## Ga2O3 (R-3c): density against share of Ga replaced by Al

Ga2O3 (R-3c): which share of Ga replaced by Al gives a density of 5.917 g/cm³, to within 0.100 g/cm³? Calculations with r2SCAN in the unnamed code should answer this. Calculations are limited to the settings 0, 25, 50, 75 and 100 %.

The first calculation, at 50 %, comes out at 5.316 g/cm³. Result below target, direction not yet known. A further run at 75 % gives 4.669 g/cm³. A straight line through the last two runs reaches the target at about 27 %. Nearest available setting is 25 %, which gives 5.902 g/cm³. This is close enough to 5.917 g/cm³, so the search ends here, after three runs.